Finding the pressure that gives Al2Cu (I4/mcm) the wanted density

The question is simple to state: what pressure gives Al2Cu (I4/mcm) a density of 4.743 g/cm³, to within 0.010 g/cm³? Calculations with PET-OMAD-S in UPET provide the answer. For this question, I am limited to 0, 1.5, 3 and 6 GPa.

I begin at 0 GPa, which gives 4.498 g/cm³. My result is too low at this point. Since pressure raises the density, the next setting should be 3 GPa. It gives 4.625 g/cm³. If I draw a straight line through the last two results, it meets the target near 5.8 GPa. I run the closest available setting, 6 GPa, and obtain 4.739 g/cm³. The result is close enough to the target, so I end the search after three runs.